The aim is to find the biaxial strain in its plane that brings the band gap of PtSnS4 (single layer) to 2.206 eV, within 0.007 eV. We answer this with HSE06@PBE in GPAW. The crystal structures come from a prior relaxation with PBEsol. The available settings are limited to 0, +1.2, +2.4 and +3.6 %.

The search begins at +3.6 %, which gives 2.236 eV. The result at the extreme setting exceeds the target, which leaves settings on a single side. Of these, +2.4 % is the next to run, and it returns 2.202 eV.

The result meets the target of 2.206 eV within the tolerance, so the search stops after two runs. We interpolate between the calculated points and find that exactly 2.206 eV lies near +2.54 %.